To find the biaxial strain in the (100) plane for which the density of SrHfAl2O6 (Imm2) is 6.25 g/cm³ (within 0.01 g/cm³), I ran a series of PET-OMat-S calculations in UPET 0.3.1. Only 0, +1, +2 and +3 % can be used as settings.

At 0 %, the first calculation yields 6.53 g/cm³. The value so far is too high. Since stretching a crystal usually lowers its density, I moved to +1 %, which gave 6.43 g/cm³. Drawing a straight line through the two most recent results puts the target at roughly +2.8 %. The nearest setting I can use is +3 %. It gives 6.25 g/cm³. The value is within the tolerance, so the search was complete after three runs.